The aim is the strain along [100] under uniaxial stress that brings the density of V5SiB2 (I4/mcm) to 5.660 g/cm³ within 0.006 g/cm³. The calculations use PBEsol in GPAW 26.7.0. Calculations are available only at -1.2, 0, +1.2 and +2.4 %.

A first run at 0 % returns 5.747 g/cm³. It is known that stretching a crystal usually lowers its density. As the result was too high, the search moved to +1.2 % and obtained 5.705 g/cm³. A straight line through the last two runs reaches the target at about +2.5 %. The nearest available setting, +2.4 %, gives 5.664 g/cm³. The result meets the target of 5.660 g/cm³ within the tolerance, ending the search after three runs.